Finding the biaxial strain in the (0001) plane at which Si3GeO8 (P321) reaches a chosen band gap

The aim here is to find the biaxial strain in the (0001) plane at which the band gap of Si3GeO8 (P321) reaches 4.53 eV, within 0.01 eV. This is done with calculations using PBE in SIESTA. The crystal structures used here had been relaxed beforehand with a different method, PBEsol. It should be kept in mind that runs are possible only at -2, -1, 0, +1 and +2 %.

At 0 %, the first calculation gives 4.59 eV. The result lies above the target, but with only one run it is not clear which way to move. A second run at +1 % gives 4.56 eV. The last two results suggest, using a straight line, that the target lies at about +2.0 %. The run at +2 %, the nearest available setting, gives 4.53 eV. With this value inside the tolerance, the search is finished.